# Which of the crystals that contain carbon has the wanted elastic constant C13

10 crystals that contain carbon. Looking for an elastic constant C13 of 27.6 GPa (within 5.0 GPa). One calculation per candidate, PET-OMat-S in UPET.

Below is the formation energy for every candidate, taken from earlier calculations.

```
candidate          formation energy (eV/atom)
Ge2SnPb2C (I-4m2)                        0.66
TiTa2CN2 (P-3m1)                        -1.13
HfTa2C3 (I4/mmm)                        -0.78
TaVC2 (P4/mmm)                          -0.52
CaTiB4C4 (P4/m)                         -0.24
Ta2Nb2CN2 (I-4m2)                       -0.83
MgTl2C2 (P-3m1)                          1.25
Ga3Ni9C (P4/mmm)                        -0.23
ZrMoSiC (R3m)                           -0.38
Ti2Fe4SnC (R-3m)                         0.15
```

We pick using a trend seen before in crystals that contain carbon. Those with a higher formation energy mostly have a lower elastic constant C13. The trend is not assumed beyond crystals that contain carbon.

First calculation, Ta2Nb2CN2: 147.6 GPa. Too high. Next comes Ge2SnPb2C, whose formation energy is higher at 0.66 eV/atom. Its result is 39.2 GPa. The value is too high. With a higher formation energy of 1.25 eV/atom, MgTl2C2 is next and gives 27.4 GPa. This is the crystal we were looking for. The search ends.